At which biaxial strain in the (0001) plane does the band gap of Si3GeO8 (P3) reach 4.695 eV, within 0.006 eV? Calculations with PBEsol in GPAW are used to find out. For this, the options are -2.4, -1.2, 0, +1.2 and +2.4 %, with nothing outside that list.

The first run, at 0 %, gives 4.722 eV. The value is too high so far. One run is not enough to tell which direction helps, so we try +2.4 % next, which gives 4.652 eV. Drawing a straight line through the last two results puts the target near +0.9 %. We run the nearest available setting, +1.2 %, and get 4.691 eV. Close enough to 4.695 eV, so no further runs are needed.